### Screening crystals of three elements by band gap

Among 14 crystals of three elements, we look for a band gap of 4.21 eV within 0.20 eV, computing each candidate with evGW0@r2SCAN in VASP. The crystal structures stem from an earlier relaxation with HSE06. The candidates and their known mean atomic mass are:

```json
[
  {"candidate": "NbTlO4 (P2/c)", "mean atomic mass (u)": 60.21},
  {"candidate": "MgCN2 (R-3m)", "mean atomic mass (u)": 16.08},
  {"candidate": "RbCdF3 (cubic perovskite)", "mean atomic mass (u)": 50.97},
  {"candidate": "CaTiS3 (I4/mcm)", "mean atomic mass (u)": 36.83},
  {"candidate": "NbInO4 (P2/c)", "mean atomic mass (u)": 45.29},
  {"candidate": "ZrSnO4 (I4_1md)", "mean atomic mass (u)": 45.66},
  {"candidate": "AlAgS2 (I-42d)", "mean atomic mass (u)": 49.74},
  {"candidate": "LaNbS4 (C2/c)", "mean atomic mass (u)": 60.01},
  {"candidate": "LaAlO3 (cubic perovskite)", "mean atomic mass (u)": 42.78},
  {"candidate": "Ga3In2As5 (Imm2)", "mean atomic mass (u)": 81.34},
  {"candidate": "Ge2Bi2Te5 (Cm)", "mean atomic mass (u)": 133.47},
  {"candidate": "BaSnO3 (cubic perovskite)", "mean atomic mass (u)": 60.81},
  {"candidate": "Ca2ZrO4 (I4/mmm)", "mean atomic mass (u)": 33.63},
  {"candidate": "AlGa2N3 (P3m1)", "mean atomic mass (u)": 34.74}
]
```

Among crystals of three elements, a higher mean atomic mass has mostly gone together with a smaller band gap in earlier results, and the search makes use of this.

The first candidate is Ca2ZrO4, and its band gap comes out as 5.25 eV.

Too high. Next comes ZrSnO4, with a higher mean atomic mass of 45.66 u. We obtain 4.32 eV.

The value meets the target of 4.21 eV within the tolerance, so this crystal is the one we want.